**Which of the crystals that contain aluminium has the wanted Young's modulus**

The candidates are 10 crystals that contain aluminium. The goal is a Young's modulus of 127 GPa, within 4 GPa. We calculate the Young's modulus of one candidate after another, with PET-MAD-S 1.6 in UPET 0.3.1.

We already have the mean nearest-neighbour distance of each candidate from earlier calculations. They are listed below.

```
candidate    structure  mean nearest-neighbour distance (Å)
Al2Ga2InAs5         Cm                                2.469
AlBSbAs           Pmm2                                2.283
V2Al5           P4/mbm                                2.640
Al2BAs3           P3m1                                2.271
MgAl2InSi2      Pmn2_1                                2.657
Sc3Al2N5          C2/m                                2.068
Al4Cd2Se3S5         Cm                                2.476
AlGa5As6            R3                                2.455
Al4Bi3As         P-4m2                                2.665
AlRuN2            R-3m                                2.048
```

For crystals that contain aluminium, those with a larger mean nearest-neighbour distance mostly have a lower Young's modulus. This guides the choice.

Start with AlBSbAs. The result is 121 GPa. Below the target. The next candidate, Al2BAs3, has a smaller mean nearest-neighbour distance of 2.271 Å. It gives 129 GPa. This is the crystal we were looking for.